The task was to set the strain along [111] under uniaxial stress so that MgSe (rock salt) had a band gap of 1.661 eV, within 0.020 eV. Calculations with PBEsol in the unnamed code answered it. We could run the calculations at -4.5, -3, -1.5 and 0 % and at no other settings.

A first run at 0 % came out at 1.776 eV. The first run sat at the edge of the available settings, and its value came out too high. That left one side to search. -1.5 % came next and gave 1.666 eV. That fell within the tolerance. No further run was needed.